Question: at which biaxial strain in the (0001) plane does the strain normal to the plane of GaSe (P6_3/mmc) reach 0.6 %, within 0.1 %? Calculations with PBE+D3(BJ) in VASP are used to find out. The available settings are -2.4, -1.2, +1.2 and +2.4 %, and no others can be run.

At +1.2 % the result is -0.7 %. Current value too low. As a crystal that is stretched in a plane usually gets thinner across it, -2.4 % is the setting to try now. It gives 1.2 %. Drawing a straight line through the two latest results points to roughly -1.3 %. At -1.2 %, the nearest setting, the value is 0.6 %. This meets the target of 0.6 %. Search ends.